# Which of the crystals of space group Imm2 that contain phosphorus has the wanted Debye temperature?

This section looks for a crystal among 8 crystals of space group Imm2 that contain phosphorus whose Debye temperature is 340 K, give or take 20 K. Candidates are calculated one by one with GFN1-xTB in tblite. For reference, the following table lists the mean nearest-neighbour distance of each candidate, taken from earlier calculations.

| candidate | mean nearest-neighbour distance (Å) |
|---|---|
| B7As2P3N2 | 1.87 |
| B5SbP4 | 1.99 |
| In3AsP2 | 2.59 |
| B3AsP2 | 1.99 |
| Ga3AsP2 | 2.45 |
| Al3AsP2 | 2.39 |
| Al2In3P5 | 2.43 |
| B5SbAs2P2 | 2.03 |

Earlier work on crystals of space group Imm2 that contain phosphorus suggests a helpful rule for them: where the mean nearest-neighbour distance is larger, the Debye temperature is mostly lower. This guides the choice. The search opens with B5SbP4, and its Debye temperature is 784 K. With the result above the target, we try Ga3AsP2, whose mean nearest-neighbour distance of 2.45 Å is larger. Its result is 338 K. This is the crystal we were looking for, so the search stops here.